This search runs through 9 crystals of space group Cmc2_1 that contain oxygen to find a density of 5.649 g/cm³, allowing 0.060 g/cm³. Calculations with CHGNet 0.3.0 in the chgnet package are done for one crystal at a time. The mean atomic mass of each candidate is already known and is listed below.

\begin{tabular}{lr}
\hline
candidate & mean atomic mass (u) \\
\hline
MgZnCd2O4 & 47 \\
MgSn2O3 & 52 \\
Zn2CdO3 & 49 \\
MgCd2O3 & 50 \\
LaTaO4 & 64 \\
ScTaO4 & 48 \\
MgCu2O3 & 33 \\
Si2N2O & 20 \\
MgZn2O3 & 34 \\
\hline
\end{tabular}

Earlier results for crystals of space group Cmc2_1 that contain oxygen show that those with a higher mean atomic mass mostly have a higher density. This guides the choice.

MgZnCd2O4 is calculated first and gives a density of 5.412 g/cm³.

To raise the value, a candidate with a higher mean atomic mass is taken: MgCd2O3, at 50 u. The result is 5.665 g/cm³.

The result matches the target of 5.649 g/cm³ within the tolerance. This crystal is the one looked for.